Aim: find the biaxial strain in the (001) plane at which Ga3AlN4 (Pm) has a volume per atom of 10.983 Å³, within 0.020 Å³. The runs use PBEsol in VASP. For reference, the available settings are -3, -2, -1 and 0 %, and no others.

We begin at −2 %, which gives 10.838 Å³. −1 % was chosen next because stretching a crystal usually gives it more volume and the last value was too low. It comes out at 10.985 Å³. This meets the target of 10.983 Å³ to within the tolerance, and the search ends. For the record, interpolation gives about −1.01 % as the setting for exactly 10.983 Å³.